We search 10 films with (10-10) faces for an ionisation energy of 6.30 eV, within 0.05 eV, calculating one candidate at a time with LDA in GPAW 26.7.0. The band gap of each candidate, known from earlier calculations, is listed below.

| candidate | crystal structure | film | band gap (eV) |
|---|---|---|---|
| Cd3Se2S(10-10) | – | 11 Å, S at the surface | 1.15 |
| GaAs(10-10) | wurtzite | 13.7 Å | 0.83 |
| CdSe(10-10) | – | 11 Å, Se at the surface | 1.04 |
| CdTe(10-10) | wurtzite | 3.9 Å | 1.70 |
| Cd3Te2S(10-10) | – | 12 Å, S at the surface | 0.91 |
| Cd3TeSe2(10-10) | – | 11 Å, Te at the surface | 0.66 |
| GeS2(10-10) | P3_221 | 11.5 Å | 1.79 |
| SiGe3(10-10) | P6_3mc | 6.8 Å, H-capped | 0.99 |
| Al4As3N(10-10) | – | 14 Å, N at the surface | 0.96 |
| B6AsP2N3(10-10) | P31m | 13.0 Å | 0.16 |

Among films with (10-10) faces, a larger band gap has mostly gone with a higher ionisation energy in earlier results, and the search uses this as a guide.

For the first candidate, CdSe(10-10), the ionisation energy comes out as 5.79 eV. The value is too low, so we turn to CdTe(10-10), whose band gap is larger at 1.70 eV. Its result is 5.48 eV. The result for CdTe(10-10) moved away from the target, against the rule of thumb, so the band gap is not all that counts. The search continues. Being below the target, this calls for a larger band gap. GeS2(10-10), at 1.79 eV, gives 6.31 eV. This meets the target: GeS2(10-10), at 6.31 eV.